To find which of 13 crystals of space group P4/mmm reaches a transverse speed of sound of 5.414 km/s within 0.100 km/s, the candidates are calculated one after another with GPAW at the LDA level.

As a starting point, the volume per atom of every candidate is available from earlier calculations, and these values are given in the following table.

```
candidate  volume per atom (Å³)
CuIr                     12.578
Pb2SeS                   26.183
Al2CoIr                  12.086
YScN2                    12.457
ZrHfN2                   11.305
CaMgSe2                  22.262
Al2CoCu                  11.711
Al2CuRh                  12.761
NbRhIr2                  14.192
HfTaC2                   11.302
ZrVC2                    10.569
Ga2NiRu                  12.369
NbIr                     15.204
```

Earlier results for crystals of space group P4/mmm show that those with a larger volume per atom mostly have a lower transverse speed of sound, and this trend guided the choice of candidates.

1. Beginning with NbRhIr2, one obtains a transverse speed of sound of 3.514 km/s.
2. As the result falls short of the target, the search turns to a crystal with a smaller volume per atom, namely ZrVC2 (10.569 Å³), and obtains 5.389 km/s.

This value matches the target of 5.414 km/s within the tolerance, so this crystal is the one sought.